Which thickness of a film with (001) faces yields a surface energy of 0.282 J/m² (within 0.001 J/m²) for BaCl2 (Pnma)? We answer with PBEsol calculations in VASP. The set of possible settings consists of 4.7, 9.4, 14 and 18.7 Å and nothing in between.

The first run, at 14 Å, gives 0.279 J/m². The value is too low. A single run cannot show the direction, so a second run at 18.7 Å follows and gives 0.282 J/m². The result meets the target 0.282 J/m² within the tolerance, and we stop here after two runs.